At what strain along [1-100] under uniaxial stress does the volume per atom of KLaTe2 (R-3m) reach 37.424 Å³, to within 0.030 Å³? We answer this with calculations using PBEsol in SIESTA 5.4.2. The set of available settings is limited to -3, -2, -1 and 0 %.

At 0 %, the first calculation gives 37.477 Å³. At this stage the value is too high. We know that stretching a crystal usually gives it more volume, so we move to −1 % and obtain 37.336 Å³. Although 37.424 Å³ falls between the results for −1 % and 0 %, neither is close enough, and there is no setting between them to try. We therefore report 0 %, at 37.477 Å³, as the closest. Interpolating linearly between the two suggests the target would be reached at about −0.4 %.